Runs with PBE in Quantum ESPRESSO determine at which strain along [0001] under uniaxial stress the mean nearest-neighbour distance of AuPdSn2 (P-3m1) equals 2.794 Å, within 0.001 Å. Only the settings -1.5, -0.75, 0, +0.75 and +1.5 % are available for runs.

A first run at 0 % returns 2.799 Å.

The current result is too high, and stretching a crystal usually moves its atoms apart. The next run therefore uses -0.75 % and yields 2.794 Å.

This lies within the tolerance of the target, so the search ends here.